Using PBEsol in VASP, we look for the strain along [100] under uniaxial stress that brings the density of Y2Sc3N5 (C2/m) to 5.080 g/cm³, with a tolerance of 0.005 g/cm³. The available settings are limited to -1.6, -0.8, 0, +0.8 and +1.6 %.

The first calculation is done at -1.6 %. It comes out at 5.153 g/cm³. Our current value is too high, and stretching a crystal usually lowers its density. The search therefore moves to -0.8 %, which gives 5.129 g/cm³. A straight line through the last two runs reaches the target at about +0.83 %. The nearest setting available is +0.8 %, which gives 5.080 g/cm³. This lies within the tolerance around the target of 5.080 g/cm³, and the search stops after three runs.